For Al8AsP7 (R3m), the biaxial strain in the (0001) plane yielding a volume per atom of 20.99 Å³ to within 0.04 Å³ is sought. PET-OMAD-S calculations with UPET are used for this purpose. Runs could be performed at -1.5, -0.75, 0, +0.75 and +1.5 % only.

The first run, at 0 %, gives 20.75 Å³. Because stretching a crystal usually gives it more volume and the current value was too low, +0.75 % was chosen for the next run, giving 20.97 Å³. The result falls within the tolerance, and the search was terminated at this point.